Tuning the band gap of MoS2 (R3m) through the pressure

To find the pressure at which MoS2 (R3m) attains a band gap of 0.607 eV, within 0.007 eV, we performed a series of LDA calculations with FLEUR. All calculations were performed on structures that had previously been relaxed with PBE+D3(BJ). Since runs are possible only at 0, 0.5, 1, 1.5 and 2 GPa, the answer is restricted to these values.

An initial calculation at 0 GPa yields 0.683 eV. With the first run at the edge of the range giving too high a value, the search could continue in one direction only, and the run at 1 GPa then gave 0.604 eV. This is close enough to the target of 0.607 eV to fall within the tolerance, which ended the search. If one interpolates between the runs, the target of exactly 0.607 eV is reached near 0.962 GPa.